Using GPAW with PBEsol, runs at several settings were made to find the strain along [010] under uniaxial stress at which the volume per atom of TaCoRhRu (Pmmm) is 13.43 Å³, within 0.01 Å³. Only the settings -3, -1.5, 0, +1.5 and +3 % were available for the runs.

Starting at 0 %, the calculation returns 13.49 Å³. It is known that stretching a crystal usually gives it more volume. As the current value was too high, this pointed towards -3 %, and that run returned 13.37 Å³. The last two runs give a straight line that meets the target at roughly -1.5 %, and the run at the closest available setting, -1.5 %, gives 13.43 Å³. As this falls within the allowed deviation from 13.43 Å³, the search stopped here, having taken three runs in total.